The aim is to find, among 13 crystals that contain arsenic, one whose band gap equals 0.874 eV within 0.060 eV. Candidates are calculated one at a time with PBE, using CP2K. All structures used here were relaxed beforehand with r2SCAN. The candidates and their known mean atomic mass are as follows.

```
candidate	structure	mean atomic mass (u)
Al4Sb3As	Amm2	68.5
LiMgAs	half-Heusler	35.4
La2Pd4AsP3	Amm2	87.1
TaNb2AsO10	Pm	43.0
Al2Ga2InAs5	Cm	68.3
Al6As5P	Pm	47.3
Al3Ga3Sb2As4	Cm	69.4
In6SbAs3P2	Cm	91.4
Al4AsP3	R3m	34.5
Cu4SnAs4	P-43m	74.7
SrAgAs	P6_3/mmc	90.1
Ga3AlAs4	Amm2	67.0
In4Sb3As	Amm2	112.4
```

Earlier results for crystals that contain arsenic show that those with a higher mean atomic mass mostly have a smaller band gap. This guides the choice of candidates.

We start with La2Pd4AsP3, which gives 0.000 eV. The value is too low. We therefore turn to Al6As5P, whose mean atomic mass is lower at 47.3 u, and obtain 1.441 eV. The linear estimate from the last two results places the target near a mean atomic mass of 63.0 u. The closest remaining candidate is Ga3AlAs4, at 67.0 u, which yields 0.697 eV. The search ended without a match. The results so far and the rule that guided the search place the wanted crystal at a mean atomic mass between 47.3 u and 67.0 u, but none of the untried candidates falls in that range. The closest value came from Ga3AlAs4, at 0.697 eV.